Here the question is at what biaxial strain in the (100) plane the strain normal to the plane of Sc2Al3GaN6 (Cm) comes to −0.41 % within 0.08 %, and it is answered by PBE calculations run in VASP. Only the settings -2, -1, +1 and +2 % were accessible in the calculations.

The first run, at +2 %, gives −0.71 %. The value obtained so far is too low. Since a crystal that is stretched in a plane usually gets thinner across it, the next run uses +1 %, which gives −0.38 %. This lies within the tolerance, so the search ends here. Exactly −0.41 % would correspond to about +1.09 %, as interpolation between the runs shows.